A target electron affinity among films with (11-20) faces

We searched 10 films with (11-20) faces for an electron affinity of 3.92 eV within 0.08 eV, calculating one candidate at a time with PBEsol in Quantum ESPRESSO 7.5.

The table lists the band gap of each candidate, taken from earlier calculations.

| candidate | crystal structure | film | band gap (eV) |
|---|---|---|---|
| Al2SbAs(11-20) | P3m1 | 6.3 Å | 0.520 |
| In2AsP(11-20) | P3m1 | 4.2 Å | 1.824 |
| Si5Ge(11-20) | P3m1 | 7.7 Å, H-capped | 1.106 |
| Na2BiSbS4(11-20) | – | 8 Å, Sb at the surface | 1.692 |
| KNaI2(11-20) | R-3m | 4.7 Å | 3.679 |
| Al3InN4(11-20) | P3m1 | 8.0 Å | 1.406 |
| Ga4CdSb4S(11-20) | R3m | 8.6 Å | 0.830 |
| Sc2Al3Ga5N10(11-20) | – | 8 Å, Sc at the surface | 2.104 |
| SnC(11-20) | wurtzite | 7.1 Å, H-capped | 2.618 |
| CdHgTeS(11-20) | P3m1 | 6.6 Å | 1.333 |

The choice is guided by earlier results for films with (11-20) faces: where the band gap is larger, the electron affinity is mostly smaller.

The first candidate is Na2BiSbS4(11-20), with an electron affinity of 3.14 eV. Below the target, hence Si5Ge(11-20) next, whose band gap of 1.106 eV is smaller. Result: 3.56 eV. A linear estimate from the last two results points to a band gap near 0.604 eV, so we take Al2SbAs(11-20) (0.520 eV), the nearest remaining, and get 4.59 eV. The last two results, joined by a straight line, suggest a band gap of roughly 0.901 eV. The remaining candidate nearest to it, Ga4CdSb4S(11-20) at 0.830 eV, yields 3.95 eV. That matches 3.92 eV within tolerance, and this crystal is the one looked for, found after four runs.